### A target work function among films that contain gold

Which of 14 films that contain gold has a work function of 4.52 eV, within 0.04 eV? We calculate the work function for one candidate at a time, with LDA in SIESTA 5.4.2. The table below shows the mean nearest-neighbour distance for each candidate, taken from earlier calculations.

| candidate | crystal structure | film | mean nearest-neighbour distance (Å) |
|---|---|---|---|
| AlAuPt2(110) | – | 8 Å, Al at the surface | 2.673 |
| AuPd(110) | P4/mmm | 8.0 Å | 2.748 |
| ZnAuPd2(101) | – | 9 Å, Au at the surface | 2.541 |
| Cu3Au3Si2(100) | – | 7 Å, Au at the surface | 2.472 |
| NiCu4Au2(001) | – | 8 Å, Au at the surface | 2.465 |
| CuAuSn(001) | I4/mmm | 19.2 Å | 2.670 |
| CuAuSb2(10-10) | – | 11 Å, Sb at the surface | 2.672 |
| InAgAu(11-20) | R3m | 4.7 Å | 2.760 |
| Cu3Ag3Au2(0001) | – | 10 Å, Cu at the surface | 2.624 |
| Cu2AuSn3(100) | C2/m | 10.9 Å | 2.607 |
| AuSn(11-20) | NiAs type | 8.6 Å | 2.793 |
| Ni3AuPt(100) | – | 8 Å, Au at the surface | 2.462 |
| Na11Au4Bi5(110) | – | 13 Å, Au at the surface | 2.993 |
| Ag3Au2(10-11) | R-3m | 9.9 Å | 2.792 |

For films that contain gold, earlier results link the two properties: when the mean nearest-neighbour distance is larger, the work function is mostly smaller. We choose candidates with this in mind.

InAgAu(11-20) goes first. It gives 4.68 eV. We need a lower value, so we move to a larger mean nearest-neighbour distance. AuSn(11-20) has 2.793 Å and gives 4.53 eV. This is the crystal we are looking for, so the search ends.